Goal: a volume per atom of 12.169 Å³ for YScSi2O7 (C2), within 0.020 Å³, by varying the biaxial strain in the (100) plane. All runs use PBEsol in SIESTA 5.4.2. Runs are possible only at -0.8, 0, +0.8 and +1.6 %.

Starting at 0 %, the result is 12.049 Å³. The current value is too low. Since stretching a crystal usually gives it more volume, the next run uses +0.8 %, which gives 12.162 Å³. That is close enough to 12.169 Å³, and no further runs are made.